**The pressure that gives SrPbBr4 (P4/nmm) a chosen minimum direct gap**

For SrPbBr4 (P4/nmm), the aim is to locate the pressure at which the minimum direct gap equals 3.05 eV within 0.03 eV. The runs below were done with r2SCAN+D3(BJ) in VASP 6.6.1. For this question the available runs cover 0, 2, 4 and 8 GPa only.

Starting at 0 GPa, the calculation gives 3.29 eV. Too high at the extreme setting, so the next run moves inward. At 2 GPa the result is 3.06 eV. The value is close enough to the target of 3.05 eV, which ends the search after two runs.